Which of the 12 crystals of two elements has a band gap of 2.08 eV? A result within 0.09 eV is accepted, and the band gap is obtained for each candidate separately from revPBE+D3(BJ) calculations in Quantum ESPRESSO. The calculations were performed on structures previously relaxed with PBE+D3(BJ).

The search is guided by the mean atomic mass, which is known for each candidate and given in the table below.

```
candidate        mean atomic mass (u)
Bi2Te3 (R-3m)                     160
InTe (R3m)                        121
MgCl2 (R-3m)                       32
As8Te9 (R-3m)                     103
Bi2Se3 (C2/c)                     131
SbP (P2_1)                         76
InSe (R3m)                         97
SeS2 (C2)                          48
SnO (P4/nmm)                       67
TeO2 (Pbca)                        53
As2Se3 (P2_1/c)                    77
GaSe (R3m)                         74
```

Among crystals of two elements, a higher mean atomic mass has mostly been found to go with a smaller band gap. The choice of candidates is guided accordingly. The search is begun with SnO, for which 0.00 eV is obtained. A value below the target calls for a crystal with a lower mean atomic mass. The choice falls on MgCl2 (32 u), which yields 5.79 eV. A straight line through the last two results puts the target at a mean atomic mass of about 54 u. Of the remaining candidates, TeO2 comes nearest (53 u), and it gives 2.13 eV. The crystal sought has thus been found, after three runs.